### Which biaxial strain in the (0001) plane gives ZnBeS2 (P3m1) the wanted in-plane stress

The target is an in-plane stress of −5.3 GPa for ZnBeS2 (P3m1), within 0.5 GPa, and the setting to find is the biaxial strain in the (0001) plane. The runs used PBE in VASP 6.6.1. We can only run the calculations at -3, -1.5, +1.5 and +3 %.

The first run, at +3 %, gives 4.5 GPa. The value so far is too high. Since more stretching needs more tensile stress, the next run was +1.5 %, which gave 2.4 GPa. The linear estimate from the last two runs is about −4.0 %. The closest setting available is −3 %, giving −5.6 GPa. This meets the target of −5.3 GPa within the tolerance, and the search stops after three runs.